### Finding the strain along [0001] under uniaxial stress at which SiC (wurtzite) reaches a given volume per atom

Our task is to locate the strain along [0001] under uniaxial stress that brings the volume per atom of SiC (wurtzite) to 10.318 Å³, within 0.006 Å³, by means of PBEsol calculations in VASP. Only the settings -1.5, -1, -0.5 and 0 % may be used for runs. Intermediate values are not accessible.

The first run, at 0 %, gives 10.357 Å³. Because stretching a crystal usually gives it more volume, a result that is too high tells us on which side of the current setting to look. The next run uses −1 % and yields 10.273 Å³. A linear estimate from the last two results places the target near −0.46 %. We therefore run at −0.5 %, the nearest setting available, and obtain 10.315 Å³. This value is close enough to 10.318 Å³, and the search is complete after three runs.

For reference, the table below lists every run described above, in the order in which it was made.

```
strain (%),volume per atom (Å³)
0,10.357
-1,10.273
-0.5,10.315
```